The task is to find a crystal with a basal-plane product of resistivity and mean free path of 10.0 ×10⁻¹⁶ Ω m² among 12 crystals of space group P-6m2 that contain copper. A result within 0.5 ×10⁻¹⁶ Ω m² counts. We run PBEsol in VASP 6.6.1, one candidate at a time.

The table below lists the volume per atom for each candidate. These values come from earlier calculations.

| candidate | volume per atom (Å³) |
|---|---|
| Sr2NiCuAs2 | 21.413 |
| CuRu5 | 13.147 |
| InCu2Sb | 18.326 |
| Sr2NiCuP2 | 19.752 |
| Sr2NiCuSb2 | 24.994 |
| CuRh3 | 13.144 |
| CoCu2Ag | 12.627 |
| CuRu3 | 13.052 |
| Ni3Cu | 10.617 |
| AlCu3 | 12.265 |
| NiCu5 | 11.164 |
| InCu5 | 13.383 |

In earlier results for crystals of space group P-6m2 that contain copper, volume per atom and basal-plane product of resistivity and mean free path mostly rise together. So we pick candidates by their volume per atom.

First up: CuRu5. We get a basal-plane product of resistivity and mean free path of 5.0 ×10⁻¹⁶ Ω m². With the result below the target, the search moved to InCu2Sb, whose volume per atom is larger at 18.326 Å³, and obtained 9.9 ×10⁻¹⁶ Ω m². We have found the crystal we were looking for. The search is over.